This search covers 9 crystals of space group P-43m and looks for a Young's modulus of 116.88 GPa within 7.00 GPa, using AM05 as implemented in VASP for one candidate after another. The following table collects the mean nearest-neighbour distance of the candidates from earlier calculations.

```json
[
  {"candidate": "In4Sb3P", "mean nearest-neighbour distance (Å)": 2.69},
  {"candidate": "Be4Te3O", "mean nearest-neighbour distance (Å)": 2.03},
  {"candidate": "Zn3CdTe4", "mean nearest-neighbour distance (Å)": 2.67},
  {"candidate": "Si7Ge", "mean nearest-neighbour distance (Å)": 2.36},
  {"candidate": "B4Sb3As", "mean nearest-neighbour distance (Å)": 2.17},
  {"candidate": "B4SbAs3", "mean nearest-neighbour distance (Å)": 2.11},
  {"candidate": "SiGe7", "mean nearest-neighbour distance (Å)": 2.44},
  {"candidate": "Si3Ge5", "mean nearest-neighbour distance (Å)": 2.42},
  {"candidate": "CdHg3Te4", "mean nearest-neighbour distance (Å)": 2.83}
]
```

To pick candidates we lean on earlier results for crystals of space group P-43m: those with a larger mean nearest-neighbour distance mostly have a lower Young's modulus. First up is B4Sb3As, with a result of 219.56 GPa. Above target, so we go to SiGe7, whose mean nearest-neighbour distance is larger at 2.44 Å. Result: 119.62 GPa. That meets the target of 116.88 GPa within the tolerance, and the search stops here.